### A target band gap among crystals of space group P3m1

Let's find which of 12 crystals of space group P3m1 reaches a band gap of 2.349 eV, within 0.050 eV. The band gap of each candidate comes from HSE06@PBE in GPAW 26.7.0, one at a time. Just so it's clear, the relaxation of the structures was done earlier, with PBE. We start with the mean atomic mass, which is known for all of them.

\begin{tabular}{lr}
\hline
candidate & mean atomic mass (u) \\
\hline
Ga5InAs3P3 & 65 \\
Al3InP4 & 40 \\
Al5In2BN8 & 30 \\
YAgSe2 & 89 \\
LiGaO2 & 27 \\
Ba2TeO & 105 \\
ZnBeO2 & 27 \\
HfSi5C6 & 33 \\
Cd8TeSe3S4 & 87 \\
Al3InN4 & 31 \\
MgZn2Se3 & 65 \\
GeSnC2 & 54 \\
\hline
\end{tabular}

We can lean on what is known for crystals of space group P3m1. There, those with a higher mean atomic mass have mostly shown a smaller band gap, and this guides the choice.

First we calculate YAgSe2. The result is 1.697 eV.

We're under the target, so the next candidate should have a lower mean atomic mass. MgZn2Se3 has 65 u, and it comes out at 2.350 eV.

That is within the tolerance, so this crystal is the one we were looking for, found after two runs.